Screening crystals that contain bromine for a wanted value of band gap

Question: which of these 15 crystals that contain bromine reaches a band gap of 4.61 eV, within 0.20 eV? I answer it by calculating candidates one by one with PBE+D4 in CP2K.

The table below shows the formation energy for every candidate, taken from earlier calculations.

```
candidate    structure  formation energy (eV/atom)
KNaBr3            R-3c                       −1.38
Hg2PBr             R3m                       −0.13
Cs2Rb2BrCl3       P4mm                       −2.03
KBrO3              R3m                       −0.59
CaCdBr4           P2/m                       −1.70
NaBrO3           P2_13                       −0.60
Sr2BrN            R-3m                       −1.44
KLiBr3            R-3c                       −1.43
AgBr         rock salt                       −0.50
RbNa3Br4         Pm-3m                       −1.74
Rb3NaBr4         Pm-3m                       −1.85
LaSbBr2N2         Pmm2                       −0.63
Hg2BrN             R3m                        0.38
Cu2BrN           P-4m2                        0.34
KHgBr3            R-3c                       −1.19
```

In earlier results for crystals that contain bromine, the band gap is mostly smaller when the formation energy is higher. This tells me which candidate to try.

The first candidate is Sr2BrN. Its band gap is 1.91 eV. To bring the value up I need a lower formation energy, so I calculate Cs2Rb2BrCl3 (−2.03 eV/atom) and find 4.62 eV. That matches the target of 4.61 eV within the tolerance, so I stop here.